## Biaxial strain in the (111) plane needed for a chosen band gap in BaSnO3 (cubic perovskite)

Target: a band gap of 1.24 eV for BaSnO3 (cubic perovskite), within 0.04 eV. Setting: biaxial strain in the (111) plane. Method: r2SCAN in VASP 6.6.1. The available settings are limited to -1.5, 0, +1.5 and +3 %.

Run one is at 0 % and comes out at 1.55 eV. That is above the target, and a single run does not show which way to move, so a second run is made at -1.5 %. It gives 1.79 eV. Using a straight line through the two latest runs, the estimate is about +1.9 %. The nearest setting available is +1.5 %. Result: 1.24 eV. This is close enough to 1.24 eV, and the search ends.